Reaching a wanted lattice parameter b in ZnCd3Te4 (Amm2): a scan of the share of Te replaced by Se

At which share of Te replaced by Se does the lattice parameter b of ZnCd3Te4 (Amm2) come to 8.870 Å, within 0.030 Å? This is answered with calculations using Stillinger-Weber in LAMMPS. The choice is limited to 0, 25, 50, 75 and 100 %, because runs were possible only at these settings.

Starting at 0 % gives a value of 9.026 Å. With the first run at the limit of the range and its value too high, only the settings on the far side were left to try. 25 % came next and gave 8.879 Å. This is within the tolerance, so the search ended after two runs.